Goal: the biaxial strain in the (001) plane where Hf2TiGeO8 (Cm)'s minimum direct gap comes to 3.15 eV, within 0.01 eV. Calculations are done with PBEsol in Quantum ESPRESSO. The available settings are -0.5, 0, +0.5 and +1 %, and no others.

Start at 0 %. The result is 3.12 eV.

The value is below the target. The direction is not yet known. A second run at −0.5 % gives 3.15 eV. This meets the target 3.15 eV. No further runs are needed.